The aim is to find, among 11 crystals that contain tin, a crystal whose Young's modulus equals 77 GPa to within 2 GPa. Candidates are evaluated successively by PET-MAD-S 1.6 calculations with UPET.

For each candidate, the formation energy has been determined in earlier calculations. These values are collected below.

```
candidate       structure  formation energy (eV/atom)
CuAg2Sn            P2_1/m                       0.068
Si14GeSn             Amm2                       0.037
Mg2GeSnAs4            I-4                      -0.370
SrSn2              P4_332                      -0.433
ZnCdSnPbAs4           I-4                      -0.149
Zn3Sn2PbAs2P4  I2_12_12_1                      -0.211
SnPb2TeSe2         I4/mmm                      -0.536
CuPd2Sn            P2_1/m                      -0.333
KSn2As2              R-3m                      -0.346
Si6SnPb               R3m                       0.219
GeSnS2             P4/mmm                      -0.265
```

The choice of the next candidate is informed by earlier results for crystals that contain tin, in which the Young's modulus tends to be higher where the formation energy is higher.

1. The search starts with Si14GeSn, which gives 126 GPa.
2. The value lies above the target. The next candidate, KSn2As2, has a lower formation energy of -0.346 eV/atom and gives 47 GPa.
3. A linear estimate places the target at a formation energy of about -0.201 eV/atom. Among the candidates still available, Zn3Sn2PbAs2P4 (-0.211 eV/atom) lies nearest and returns 89 GPa.
4. Drawing a straight line through the last two points, the target corresponds to a formation energy near -0.250 eV/atom. Of those left, GeSnS2 is closest at -0.265 eV/atom, and its result is 77 GPa.

This crystal is therefore the one sought, and the search ends after four runs.